# Determination of the biaxial strain in the (110) plane at which RbF (rock salt) attains a prescribed maximum zone-centre phonon frequency without LO shift

For RbF (rock salt), the biaxial strain in the (110) plane is sought at which the maximum zone-centre phonon frequency without LO shift equals 175.01 cm⁻¹ within a tolerance of 2.00 cm⁻¹. The calculations are done with PBE in GPAW. A run may be performed at each of the settings -3, -2, -1 and 0 %, but at no other setting.

Starting at 0 %, the calculation gives 134.77 cm⁻¹.

The first run, at the extreme setting, gave a value that was too low, which leaves only one direction open. The run at -1 % comes next and yields 147.33 cm⁻¹.

A straight line through the last two runs reaches the target at about -3.2 %. The nearest available setting is -3 %, which gives 174.16 cm⁻¹.

This lies within the tolerance of the target value, and no further runs are needed.